The task: find the biaxial strain in the (001) plane at which CaTiO3 (cubic perovskite) has a volume per atom of 12.03 Å³, within 0.03 Å³. We calculate with PBE in Quantum ESPRESSO. Here the calculation accepts only a few settings, namely -1, 0, +1 and +2 %.

The first run, at +1 %, gives 11.85 Å³.

So far the result is too low. We know that stretching a crystal usually gives it more volume. This points us to +2 %, and the run there gives 12.02 Å³.

The result matches 12.03 Å³ within the tolerance, which ends the search.